## The substitution energy of point defects in crystals that contain germanium: finding a match to a target

The task: find which of 14 point defects in crystals that contain germanium reaches a substitution energy of 3.59 eV, within 0.20 eV, calculating one candidate at a time with r2SCAN in VASP 6.6.1. Known values of change in volume per atom from earlier calculations:

| candidate | crystal structure | defect | change in volume (%) |
|---|---|---|---|
| Si4GeC | P3m1 | P-doped, cell of 24 atoms | -0.43 |
| SrPd2Ge2 | I4/mmm | Ga-doped, cell of 25 atoms | 0.15 |
| Ti2Ta2Si3Ge | Pm | In-doped, cell of 32 atoms | 1.48 |
| Pt4SiGe | Cmmm | Sb-doped, cell of 24 atoms | 2.46 |
| Si5Ge3 | Pm | As-doped, cell of 32 atoms | 0.11 |
| Si3Ge2C | P3m1 | Sn-doped, cell of 24 atoms | 2.51 |
| Si3Ge2 | Cm | As-doped, cell of 30 atoms | 0.28 |
| Ge2SiN4 | I-42d | Ga-doped, cell of 28 atoms | 0.84 |
| GeSnTeS | R3m | P-doped, cell of 28 atoms | -2.10 |
| GeSiC2 | P-4m2 | N-doped, cell of 32 atoms | -0.64 |
| CuIrGeS4 | Imma | Si-doped, cell of 28 atoms | -1.11 |
| SiGe3O8 | Pmmm | Sb-doped, cell of 48 atoms | 3.19 |
| Si2GeN4 | P2_1/m | O-doped, cell of 28 atoms | 1.40 |
| Zr3GeO8 | I-42m | S-doped, cell of 24 atoms | 6.79 |

In earlier results for point defects in crystals that contain germanium, change in volume per atom and substitution energy mostly rise together, a larger change in volume per atom coming with a higher substitution energy. The next candidate is chosen accordingly.

Calculated first, Si-doped CuIrGeS4 gives -0.83 eV.

Too low. Moving to a larger change in volume per atom, the next candidate is S-doped Zr3GeO8 (6.79 %), which yields 5.03 eV.

The value is too high, so Sb-doped SiGe3O8 is tried next for its smaller change in volume per atom of 3.19 %. It gives 3.72 eV.

Being close enough to 3.59 eV, this crystal ends the search.